# Search over share of Zn replaced by Mg for the wanted Young's modulus of ZnO (zinc blende)

The question for ZnO (zinc blende) is at which share of Zn replaced by Mg its Young's modulus reaches 121.2 GPa, within 0.7 GPa. We are answering it with PBE calculations in the unnamed plane-wave code. Runs are only possible at 0, 25, 50, 75 and 100 %.

Starting from 100 %, we get 124.8 GPa. A value that is too high from the very end of the range narrows things down to one side. Our next run therefore used 50 %, and it returned 117.3 GPa.

Following a straight line through the last two runs, the target should be near 76 %. At 75 %, the nearest setting available, we get 121.1 GPa. This is close enough to the target of 121.2 GPa, and we stop after three runs.